Using PBEsol in GPAW 26.7.0, we look for the biaxial strain in the (111) plane that brings the lattice thermal conductivity at 300 K of CaS (rock salt) to 27.60 W/(m K), with a tolerance of 0.40 W/(m K). The available settings are limited to -0.8, 0, +0.8 and +1.6 %.

Our first try is at +0.8 %, which gives 25.44 W/(m K). That is too low, and a single run doesn't tell us which way to go, so a second run is made at -0.8 %. It gives 29.91 W/(m K). From a straight line through the previous two runs, the estimate is about +0.03 %. The next run is at 0 %, as near to it as we can get, giving 27.59 W/(m K). That is within the tolerance, so the search ends here.